For Nb2Co3Ru3 (P-4m2), we want the strain along [100] under uniaxial stress that gives a transverse strain of 0.385 % within 0.040 %. Calculations with PET-OMat-S in UPET 0.3.1 settle this. Only the settings -1, -0.5, +0.5 and +1 % are available for runs.

The search begins with a run at +0.5 %, which gives −0.186 %. The value so far is too low. Since a crystal that is stretched in one direction usually shrinks across it, the next run uses −1 %, which gives 0.390 %. This result is close enough to 0.385 %, so we stop here. By interpolation, the setting for exactly 0.385 % is about −0.987 %.